The pressure is sought at which Zn6Te2Se3S (P3m1) has a lattice parameter c of 19.6759 Å within 0.0300 Å. Each run is a Stillinger-Weber calculation in LAMMPS 22 Jul 2025. Runs can be performed at 0, 1.5, 3 and 4.5 GPa and at no other setting.

The search begins at 0 GPa, giving 20.0741 Å. The current value is too high. It is known that pressure usually shortens the lattice parameters, so the search moves to 1.5 GPa and obtains 19.9028 Å. A straight line through the last two runs reaches the target at about 3.5 GPa. The nearest available setting, 3 GPa, gives 19.7420 Å. The last step went the right way but not far enough, so the next run is at 4.5 GPa, further on. It gives 19.5934 Å. The search ends without a match. Settings 3 GPa and 4.5 GPa are neighbours whose results bracket 19.6759 Å, yet both fall outside the tolerance. Closest is 3 GPa, at 19.7420 Å, and a straight line between the two results meets the target near 3.7 GPa.

Below, the same runs appear in the order in which they were carried out.

```
pressure (GPa)    c (Å)
0               20.0741
1.5             19.9028
3               19.7420
4.5             19.5934
```